At which biaxial strain in the (001) plane does ZrMo2 (cubic Laves) have a volume per atom of 17.37 Å³, to within 0.02 Å³? Calculations with LDA in CP2K are used to answer this. We can run the calculations at -0.8, 0, +0.8 and +1.6 %, and at no other settings.

Starting at 0 %, the calculation gives 17.48 Å³. At present the value is too high. Physics tells us that stretching a crystal usually gives it more volume, so -0.8 % comes next. Its result is 17.38 Å³. The target is reached at -0.8 %, with 17.38 Å³. In total, two runs were needed.